## Tuning the density of Zn3CdTe2Se2 (Pm) by biaxial strain in the (001) plane

Calculations with SevenNet-0 in SevenNet were used to locate the biaxial strain in the (001) plane at which the density of Zn3CdTe2Se2 (Pm) came to 5.425 g/cm³, within 0.010 g/cm³. Only the settings -2.4, -1.2, 0, +1.2 and +2.4 % were available for the calculations.

The starting point was 0 %, with a result of 5.362 g/cm³. Because stretching a crystal usually lowers its density and the last result was too low, the search proceeded to -2.4 %. This run gave 5.502 g/cm³. A linear estimate based on the last two runs gave about -1.1 %, and the next calculation was made at the nearest setting, -1.2 %. It gave 5.431 g/cm³. This value fell within the tolerance, so the search was concluded after three runs.